Screening crystals that contain tantalum by density

We look for a density of 4.62 g/cm³, within 0.30 g/cm³, among 12 crystals that contain tantalum. One crystal is calculated at a time. The method is PW91, and the program is SIESTA. Each candidate has a known mean atomic mass. These values are listed here.

| candidate | structure | mean atomic mass (u) |
|---|---|---|
| TaVO5 | Pmc2_1 | 45 |
| TiTaAl4 | Amm2 | 56 |
| TaInSe2 | P-6m2 | 113 |
| TaNbBi2 | Imm2 | 173 |
| TaAgO3 | Cmcm | 67 |
| TaVO5 | Pm | 45 |
| ZrTa2NbN4 | P2/m | 75 |
| TaVO5 | I4mm | 45 |
| Zr5TaC4 | P3m1 | 69 |
| TiTaSi2 | Pmmm | 71 |
| Ta3Nb3AlPt | R3 | 130 |
| ScTaIn2As2 | F222 | 101 |

Candidates are chosen with one trend in mind. In earlier results for crystals that contain tantalum, those with a higher mean atomic mass mostly show a higher density. The first crystal tried is TaNbBi2, with a density of 12.14 g/cm³. This is too high. So a crystal with a lower mean atomic mass is next: TaAgO3, with 67 u. It gives 6.33 g/cm³. The result is above the target. The next candidate should have a lower mean atomic mass. That is TaVO5 (Pmc2_1), at 45 u, which gives 4.69 g/cm³. This matches the target of 4.62 g/cm³ within the tolerance. The search ends with this crystal.